Selection of single layers by minimum direct gap

Which of 10 single layers has a minimum direct gap of 2.791 eV, to within 0.070 eV? To answer this, the minimum direct gap is calculated for individual candidates in turn, using vdW-DF-C09 in SIESTA 5.4.2. Earlier calculations provide the mean nearest-neighbour distance for each candidate. These values are given in the following table.

| candidate | mean nearest-neighbour distance (Å) |
|---|---|
| In2SbBr | 2.9526 |
| ScSbTe2Se | 2.8937 |
| BiSbSe3 | 2.8780 |
| GeS | 2.4209 |
| GaS | 2.3594 |
| GeSe | 2.5620 |
| In2SbF | 2.4975 |
| ZnCl2 | 2.4721 |
| HfSeS | 2.5800 |
| GeTe | 2.7533 |

Within single layers, earlier results show a smaller minimum direct gap for most of those with a larger mean nearest-neighbour distance. This serves as a guide in choosing among the candidates.

Starting with ScSbTe2Se, the calculation yields a minimum direct gap of 1.048 eV. To raise the result, the next crystal has a smaller mean nearest-neighbour distance: GeSe, at 2.5620 Å. Its calculation gives 1.172 eV. Since the result falls short of the target, the next candidate should have a smaller mean nearest-neighbour distance. This is GaS (2.3594 Å), which gives 2.785 eV. GaS meets the target with 2.785 eV, after three runs.